The search ran over 10 crystals that contain silicon, looking for a band gap of 3.36 eV within 0.20 eV. Candidates were calculated one after another with GLLB-SC in GPAW. We did not relax the structures in these runs. That had been done beforehand with PBE.

We already had the mean atomic mass for each candidate, as the table below shows.

| candidate | mean atomic mass (u) |
|---|---|
| Hf3Si3N8 (P-6) | 52.27 |
| SiGeO4 (P2_1/c) | 27.45 |
| Si9SnC2 (P3) | 32.96 |
| Si7Ge (Cmm2) | 33.65 |
| Si3N4 (P31c) | 20.04 |
| TiSiC2 (R3m) | 24.99 |
| Si2Ge (C2/m) | 42.93 |
| SiGeN2O (Cm) | 28.95 |
| MgSiN2 (P3m1) | 20.10 |
| Si9Ge (I-4) | 32.54 |

Earlier work on crystals that contain silicon had shown that a higher mean atomic mass mostly meant a smaller band gap, so we chose accordingly.

The search began with Si9Ge, at 1.06 eV.

To bring the value up, the next pick had a lower mean atomic mass. It was TiSiC2, whose mean atomic mass was 24.99 u, and the result was 2.32 eV.

That was too low, so the next crystal had a lower mean atomic mass. It was MgSiN2, with 20.10 u, and it gave 3.25 eV.

That result met the target, and we were done after three runs.